# Adjusting the mean nearest-neighbour distance of CoCu2AuSn4 (P2/m) by biaxial strain in the (001) plane

For CoCu2AuSn4 (P2/m), the task is to locate the biaxial strain in the (001) plane that gives a mean nearest-neighbour distance of 2.5930 Å, with a tolerance of 0.0020 Å. The runs are done with PBEsol in VASP. Runs exist for -3, -2, -1 and 0 % and for no other settings, so the question has to be answered on this grid.

At 0 %, the starting point, the result is 2.6088 Å. As stretching a crystal usually moves its atoms apart, and the present value is too high, the search moves towards −2 %. With this setting we obtain 2.5767 Å. A linear estimate based on the last two runs places the target at roughly −1.0 %. At −1 %, the closest setting we can use, the result is 2.5924 Å. This is within the tolerance of the target, so the search ends here.